Which of 10 crystals that contain platinum has an entropy at 298 K of 26.77 J/(K·mol of atoms), to within 0.40 J/(K·mol of atoms)? We calculate the entropy at 298 K with r2SCAN in VASP, one candidate at a time.

The following table collects the mean nearest-neighbour distance of the candidates, as found in earlier calculations.

| candidate | structure | mean nearest-neighbour distance (Å) |
|---|---|---|
| CoPtSi | half-Heusler | 2.37 |
| PtRhSi | half-Heusler | 2.44 |
| ZrPtSi | Pnma | 2.58 |
| HfPtSi | Pnma | 2.55 |
| PtSi2 | fluorite | 2.50 |
| K2PtCl4 | P4/mmm | 2.58 |
| PtW | Pmma | 2.74 |
| TaPtSi | Pnma | 2.47 |
| PtSnO4 | P2/m | 2.02 |
| NbPt | Pmma | 2.78 |

The choice is guided by what earlier results show for crystals that contain platinum, namely that a larger mean nearest-neighbour distance mostly comes with a higher entropy at 298 K. We start with K2PtCl4, whose entropy at 298 K comes out as 38.66 J/(K·mol of atoms). The result lies above the target. We therefore move to PtSnO4, with a smaller mean nearest-neighbour distance of 2.02 Å, and obtain 17.43 J/(K·mol of atoms). That is too low, so next we take a crystal with a larger mean nearest-neighbour distance: CoPtSi, whose mean nearest-neighbour distance is 2.37 Å. It gives 26.79 J/(K·mol of atoms). So this crystal is the answer, matching 26.77 J/(K·mol of atoms) closely enough.